The target was a volume per atom of 11.279 Å³ for GaN (wurtzite), with a tolerance of 0.030 Å³, and the setting to find was the pressure. All runs used PBE in Quantum ESPRESSO 7.5. The calculations could only be run at 0, 4, 8 and 12 GPa.

At 0 GPa, the first result was 11.763 Å³.

With the result too high, I used the fact that pressure lowers the volume per atom to pick the side of the next step. 4 GPa gave 11.509 Å³.

A linear estimate from the previous two points gave about 7.6 GPa. I ran the nearest available setting, 8 GPa, which gave 11.280 Å³.

Since that was close enough to 11.279 Å³, no further runs were needed.

The table below lists every run from above, in the order it was made.

| pressure (GPa) | volume per atom (Å³) |
|---|---|
| 0 | 11.763 |
| 4 | 11.509 |
| 8 | 11.280 |